**GeC (P6_3/mmc): minimum direct gap against pressure**

Runs in GPAW with r2SCAN+D3(BJ) are used to find the pressure at which the minimum direct gap of GeC (P6_3/mmc) comes to 0.605 eV, to within 0.010 eV. The available settings are 0, 0.5, 1, 1.5 and 2 GPa, and no others.

The first run, at 1.5 GPa, gives 0.541 eV. The value is below the target. With only one run the direction is unclear, so 0.5 GPa is tried next, giving 0.683 eV. A straight line through the last two runs reaches the target at about 1.05 GPa. The nearest available setting, 1 GPa, gives 0.608 eV. That is within the tolerance, so the search ends here.